Lattice parameter c of InSiPb (P6_3/mmc) as a function of pressure

For InSiPb (P6_3/mmc), we look for the pressure that gives a lattice parameter c of 6.3404 Å within 0.0050 Å. The lattice parameter c is calculated with r2SCAN, using the unnamed code. Only the following settings can be used in a run: 0, 0.5, 1 and 1.5 GPa.

The first setting tried is 1.5 GPa, which gives 6.2858 Å. At this point the result is too low. It is known that pressure usually shortens the lattice parameters. Applying this, the next setting is 1 GPa, and the run gives 6.3084 Å.

The linear estimate from the last two runs is about 0.29 GPa. At 0.5 GPa, the nearest available setting, the result is 6.3313 Å. The last step went the right way but not far enough. The next run is further on, at 0 GPa. It gives 6.3567 Å. The search ends without a match. The target of 6.3404 Å lies between the results for the neighbouring settings 0 GPa and 0.5 GPa, but neither result is within the tolerance. The closer of the two is 0.5 GPa, with 6.3313 Å. A straight line between the two results reaches the target at about 0.32 GPa.

The table below lists all runs described above, in the order in which they were made.

| pressure (GPa) | c (Å) |
|---|---|
| 1.5 | 6.2858 |
| 1 | 6.3084 |
| 0.5 | 6.3313 |
| 0 | 6.3567 |